In this example we ask at which pressure the density of TaNb2N3 (Immm) reaches 10.75 g/cm³, within 0.01 g/cm³. We answer the question with calculations using PBEsol in SIESTA. Only the settings 0, 2, 4 and 6 GPa are available for the calculations.

The first run, at 0 GPa, gives 10.69 g/cm³. The current value is too low. From physics we expect the following: pressure raises the density. Following this, we continue with 4 GPa and obtain 10.81 g/cm³. The last two runs define a straight line, which crosses the target at approximately 2.0 GPa. At the nearest available setting, 2 GPa, we obtain 10.75 g/cm³. This is within the tolerance of the target, so the search ends here after three runs.